## Locating the strain along [001] under uniaxial stress at which RuRe3 (Imm2) reaches the wanted volume per atom

We look for the strain along [001] under uniaxial stress that gives RuRe3 (Imm2) a volume per atom of 14.562 Å³, to within 0.010 Å³, using PET-OMat-S in UPET. The only settings we can calculate are -3.6, -2.4, -1.2 and 0 %.

The run at 0 % gives 14.705 Å³. So far the value is too high, and stretching a crystal usually gives it more volume. This points to -2.4 % as the next setting. It gives 14.562 Å³. Done after two runs: -2.4 % yields 14.562 Å³, close enough to 14.562 Å³.